The aim was to find the pressure that brings the lattice parameter a of GeSn (I-4m2) to 5.346 Å, within 0.007 Å. The calculations used LDA in SIESTA 5.4.2. Calculations are available only at 0, 2, 4 and 6 GPa.

At 0 GPa, the first calculation gave 5.454 Å.

So far the result is too high. It is known that pressure usually shortens the lattice parameters. The search therefore moves to 2 GPa. There the value is 5.408 Å.

Drawing a straight line through the last two results gives about 4.7 GPa for the target. The closest setting available, 4 GPa, gave 5.366 Å.

The last change moved toward the target but fell short. A run further on, at 6 GPa, gave 5.329 Å.

No available setting meets the tolerance. The results for 4 GPa and 6 GPa, two adjacent settings, lie on either side of 5.346 Å. The better of these is 6 GPa, giving 5.329 Å. Interpolating linearly between them, the target would be reached at about 5.1 GPa.